### Films that contain silicon: identification of a crystal with a specified work function

Which of 12 films that contain silicon has a work function of 4.119 eV within 0.040 eV? To answer this, the work function was calculated candidate by candidate using PBE in VASP.

The candidates and their mean nearest-neighbour distances, as obtained in earlier calculations, are as follows.

```
candidate,crystal structure,film,mean nearest-neighbour distance (Å)
SiC3(11-20),R3m,8.5 Å,1.5901
CoIrSi2(001),P2_1,13.9 Å,2.3631
ZrSi(001),Cmcm,13.2 Å,2.5826
Al2Ni3Si(110),–,"12 Å, Si at the surface",2.4605
MnSi(001),P2_13,6.8 Å,2.3487
PdSi(001),P4/nmm,10.1 Å,2.4529
Ta2WSi6(001),C222,19.7 Å,2.5551
IrSi(001),Pnma,9.5 Å,2.3970
CoPtSiGe(100),P2_1,4.8 Å,2.3795
Ni2SiGe(010),P2_1/m,5.1 Å,2.2807
HfTiSi2(100),Pmn2_1,5.6 Å,2.4951
PtSi(100),Pnma,5.7 Å,2.3865
```

Earlier results for films that contain silicon show that those with a larger mean nearest-neighbour distance mostly have a smaller work function. This trend guided the choice of candidates.

For ZrSi(001), the first candidate, the calculated work function is 3.565 eV.

Since the value falls short of the target, Ni2SiGe(010) was taken next because of its smaller mean nearest-neighbour distance of 2.2807 Å. The result is 4.509 eV.

From a straight line through the previous two results, the target corresponds to a mean nearest-neighbour distance of about 2.4054 Å. IrSi(001), at 2.3970 Å, is nearest among those left. Its result is 4.749 eV.

Against the rule of thumb, IrSi(001) lies further from the target. Other factors than the mean nearest-neighbour distance evidently matter. The search continues. To lower the result, a candidate with a larger mean nearest-neighbour distance was selected: Ta2WSi6(001), with 2.5551 Å. It gives 4.091 eV.

With this result within the tolerance, the search is complete. It required four runs.